The goal is to find, among 11 crystals of space group P-3m1, a crystal with a band gap of 1.288 eV. A deviation of 0.200 eV is accepted. The band gap of each candidate is computed separately with HSE06@PBE in GPAW. Structural relaxation was done separately, using PBE. Below, the candidates are listed with their known mean atomic mass.

```
candidate,mean atomic mass (u)
Li3Ta2NbO9,41.31
Al3Ga4InO12,33.33
BaSr2MgGe2O8,43.58
SrZn2As2,73.64
Ba2SrHf3O9,69.45
SrCd2P2,74.88
Li2HfN2,44.08
Rb2SnF6,44.85
BaSr2MgSn2O8,50.16
BaSr2MgSi2O8,37.22
Pb3Te2S,151.48
```

Earlier results for crystals of space group P-3m1 show that those with a higher mean atomic mass mostly have a smaller band gap. This trend guides the choice of candidates.

First, BaSr2MgSi2O8 is calculated. The result is 6.493 eV.

This is too high. A crystal with a higher mean atomic mass is next: Pb3Te2S, with 151.48 u. It gives 0.943 eV.

This is too low. A crystal with a lower mean atomic mass is next: SrCd2P2, with 74.88 u. It gives 1.379 eV.

This crystal meets the requirement. The search ends after three runs.